PBE calculations in Quantum ESPRESSO are run on 12 crystals that contain potassium, one at a time, until one shows a mean nearest-neighbour distance of 2.6952 Å within 0.0500 Å. The mean atomic mass of each candidate is known in advance and given below.

\begin{tabular}{lrr}
\hline
candidate & structure & mean atomic mass (u) \\
\hline
K3BrCl2 & P-6m2 & 44.68 \\
K3NaCr2O8 & P-3m1 & 26.59 \\
K2HfCl6 & Fm-3m & 52.15 \\
K2Zn3P2Cl2 & Ima2 & 45.24 \\
KMgCl3 & cubic perovskite & 33.95 \\
K4Sb3 & Cmcm & 74.52 \\
KSrAl7Ge & P4mm & 38.82 \\
KLaTeS & R3m & 84.42 \\
KLi2AgF4 & I-4 & 29.61 \\
KSrBr3 & P4/mbm & 73.29 \\
K2Sr8Si3S5 & Fmm2 & 56.87 \\
K2LiOs2O6 & R-3 & 51.05 \\
\hline
\end{tabular}

The choice follows a trend from earlier results for crystals that contain potassium: where the mean atomic mass is higher, the mean nearest-neighbour distance is mostly larger as well.

The first calculation, for KSrBr3, gives a mean nearest-neighbour distance of 3.1251 Å. Since the value exceeds the target, we pick K2Sr8Si3S5, with a lower mean atomic mass of 56.87 u. Its result is 2.8613 Å. By a linear estimate, the target corresponds to a mean atomic mass of about 46.53 u. The next candidate is K2Zn3P2Cl2, nearest at 45.24 u, which gives 2.5176 Å. A straight line through the two latest results reaches the target at a mean atomic mass near 51.25 u. K2LiOs2O6 has the closest mean atomic mass of the remaining crystals, 51.05 u, and yields 2.1579 Å. Contrary to what its mean atomic mass suggests, the value for K2LiOs2O6 moved away from the target. Factors other than the mean atomic mass matter, and the search goes on. To raise the value, the next choice has a higher mean atomic mass: K2HfCl6, with 52.15 u, giving 2.7208 Å. That matches the target of 2.6952 Å, and the search among the crystals stops here.